Which of 11 crystals that contain phosphorus has a shear modulus of 48.90 GPa, within 2.00 GPa? Calculations with SevenNet-l3i5 in SevenNet are run for one candidate at a time. The table below lists the mean nearest-neighbour distance for each candidate. These values come from earlier calculations.

| candidate | structure | mean nearest-neighbour distance (Å) |
|---|---|---|
| Cr6As5P | R32 | 2.4316 |
| Ga4In4As3P5 | Cm | 2.4674 |
| Al4AsP3 | R3m | 2.3871 |
| Al6PN5 | Cm | 1.9378 |
| Na4Zn4Sb2AsP | I4mm | 2.7664 |
| TaNb2P2C | Cm | 2.3500 |
| ScAlP2 | P4/mmm | 2.5885 |
| MgSnP2 | P3m1 | 2.5189 |
| In4As3P | P-43m | 2.6323 |
| AlB2P3 | Imm2 | 2.0303 |
| Y2VPO8 | I-4m2 | 1.7616 |

Among crystals that contain phosphorus, a larger mean nearest-neighbour distance mostly goes with a smaller value of the shear modulus, according to earlier results. The search uses this relation. The search starts with MgSnP2, which gives 21.35 GPa. Too low a value calls for a smaller mean nearest-neighbour distance. The candidate TaNb2P2C, with 2.3500 Å, is calculated next and gives 96.22 GPa. The last two results define a straight line that meets the target at a mean nearest-neighbour distance near 2.4567 Å. The candidate Ga4In4As3P5, with 2.4674 Å, comes closest. The calculation gives 34.88 GPa. Fitting a straight line through the last two results points to a mean nearest-neighbour distance of about 2.4406 Å. Cr6As5P is the closest candidate left, at 2.4316 Å, and gives 49.99 GPa. This crystal meets the target of 48.90 GPa within the tolerance. Four runs were needed in total.